I sought, among 14 crystals of space group I-4, a crystal with a band gap of 1.223 eV within 0.100 eV. The band gap was computed with PBEsol in VASP 6.6.1, one candidate at a time.

For each candidate I already have the mean nearest-neighbour distance from previous calculations, which the following table lists.

```
candidate   mean nearest-neighbour distance (Å)
CdAg2SiTe4                                2.628
AgGeBO4                                   1.640
MgAg2GeS4                                 2.329
MgAg2GeTe4                                2.673
Zr2NbAlO8                                 1.895
CdGePbSe4                                 2.496
ZrHf2TiSe8                                2.543
ScNbS4                                    2.300
Si9C                                      2.130
MgAg2GeSe4                                2.467
AlGaHgS4                                  2.308
In2AgAuS4                                 2.483
Hf2NbAlO8                                 1.891
Ca2TiGeAs4                                2.571
```

In earlier results for crystals of space group I-4, the mean nearest-neighbour distance and the band gap have mostly moved in opposite directions, a larger mean nearest-neighbour distance going with a smaller band gap. I follow this trend in picking the next candidate.

1. A first calculation, for Zr2NbAlO8, gives 2.959 eV.
2. As the value is too high, I went on to MgAg2GeSe4, whose mean nearest-neighbour distance of 2.467 Å is larger. The calculation gives 0.415 eV.
3. From the last two results, a linear estimate gives a mean nearest-neighbour distance of about 2.285 Å for the target. The candidate left with the closest mean nearest-neighbour distance is ScNbS4 (2.300 Å), and it gives 1.681 eV.
4. A linear estimate from the last two results places the target near a mean nearest-neighbour distance of 2.360 Å. The closest remaining candidate is MgAg2GeS4 (2.329 Å), which gives 1.151 eV.

The search is over: this is the crystal that meets the target of 1.223 eV.